# Finding the biaxial strain in the (001) plane that gives ZnGa2S4 (I-4) a chosen density

The aim is to find the biaxial strain in the (001) plane for which ZnGa2S4 (I-4) has a density of 3.917 g/cm³, with a tolerance of 0.008 g/cm³. Each run is a calculation with PBEsol in GPAW. Calculations are available only at the following settings: -2, -1, 0, +1 and +2 %.

We start at 0 %, which gives 3.833 g/cm³. The value so far is too low. Since stretching a crystal usually lowers its density, the next run moves to −2 %, which gives 3.917 g/cm³. Since this is within the tolerance, the search is complete.